We seek the biaxial strain in the (001) plane for which the calculated in-plane stress of MgS (rock salt) equals -4.059 GPa within 0.300 GPa. All runs use PBEsol in Quantum ESPRESSO. Calculations are available only at the following settings: -2, -1, +1 and +2 %.

The first run, at -1 %, gives -1.828 GPa. So far the value is too high. It is known that more stretching needs more tensile stress. The search therefore moves to -2 %, with the result -3.929 GPa. This meets the target: at -2 %, the value is -3.929 GPa. The search took two runs.